Our question: which of 9 crystals that contain silicon has a mean nearest-neighbour distance of 2.725 Å, within 0.030 Å? We calculate the mean nearest-neighbour distance for one candidate at a time, with PET-MAD-S 1.6 in UPET. The mean atomic mass needs no new calculation. Here are the known values for all candidates.

| candidate | mean atomic mass (u) |
|---|---|
| SrZnSi3 (I4mm) | 47.5 |
| HfSiO4 (P-4m2) | 45.1 |
| Si5Ge4SnC2 (Cm) | 47.8 |
| Zr2SiPb (Pmn2_1) | 104.4 |
| TiSiGe (P2_1/c) | 49.5 |
| ZrTi2VSi4 (Pmm2) | 43.8 |
| Si3GeO8 (Pmmm) | 23.7 |
| Si4SnC3 (Pm) | 33.4 |
| Si7Ge (R3) | 33.7 |

For crystals that contain silicon, past results show a trend. When the mean atomic mass is higher, the mean nearest-neighbour distance is mostly larger as well. We let this guide the search.

1. The first candidate is TiSiGe. Its mean nearest-neighbour distance comes out at 2.536 Å.
2. With the result below the target, the search moved to Zr2SiPb, whose mean atomic mass is higher at 104.4 u, and obtained 2.743 Å.

This crystal is the one we were looking for.